### Search over share of Lu replaced by Zr for a given lattice parameter c in LuB2 (P6/mmm)

Calculations with PBEsol in ABINIT serve to determine the share of Lu replaced by Zr at which LuB2 (P6/mmm) reaches a lattice parameter c of 3.51 Å, within 0.01 Å. The accessible settings are limited to 0, 33.3, 66.7 and 100 %, and no intermediate values can be run.

At 0 %, the first run gives 3.64 Å. With the first run at the end of the available range and its result too high, all remaining candidates lie on one side. 66.7 % is tried next and gives 3.54 Å.

From a linear estimate through the last two runs, the target lies near 87 %. The run at 100 %, the closest available, gives 3.51 Å. Here the result falls within the tolerance, which concludes the search.